The question here is at which pressure the lattice parameter a of AgSbSe2 (P3m1) reaches 4.605 Å, within 0.006 Å, and calculations with LDA in SIESTA 5.4.2 are used to answer it. It should be kept in mind that the available settings are restricted to 0, 2, 4 and 6 GPa, and no calculation can be performed between or beyond them.

The search opens with a run at 0 GPa, which gives 4.652 Å. It is known that pressure usually shortens the lattice parameters. With the current value too high, this fixes the side on which the search must continue, and the run with 2 GPa returned 4.619 Å. Moving on in the same direction, as the last step did not go far enough, we reach 4 GPa, where the calculation gives 4.589 Å. Between 2 GPa and 4 GPa there is no further setting to try, and neither of them brings the result within the tolerance of the target. The closest approach is that of 2 GPa, which gives 4.619 Å. If the result varied linearly between the two, it would reach 4.605 Å at about 2.9 GPa.